Question: which strain along [010] under uniaxial stress brings the minimum direct gap of MgZnO2 (C2/m) to 2.627 eV, within 0.008 eV? Method: r2SCAN+D3(BJ)-ATM in the unnamed code. The settings that can be computed are 0, +1, +2 and +3 %.

At 0 %, the first result is 2.793 eV. The search began at the end of the range. That first value was too high. So the remaining settings all lie on one side. Next comes +1 %, which gives 2.735 eV. A straight line through the last two runs reaches the target at about +2.9 %. The nearest available setting is +3 %. It gives 2.625 eV. That is within the allowed distance from 2.627 eV. The search is complete.